At which biaxial strain in the (0001) plane does the mean nearest-neighbour distance of TaSe2 (P6_3/mmc) come to 2.5785 Å, within 0.0010 Å? Calculations with PBE+D3(BJ) in GPAW give the answer. Results can be looked up for the settings -3.6, -2.4, -1.2 and 0 %, but not for any intermediate setting.

The search begins with a run at 0 %. The result is 2.5938 Å. Given that the value is too high and that stretching a crystal usually moves its atoms apart, the appropriate next setting is -1.2 %. It yields 2.5866 Å. Drawing a straight line through the last two results, we expect the target at about -2.5 %. The run at -2.4 %, the nearest setting we can use, gives 2.5791 Å. This is within the tolerance, so the search stops here.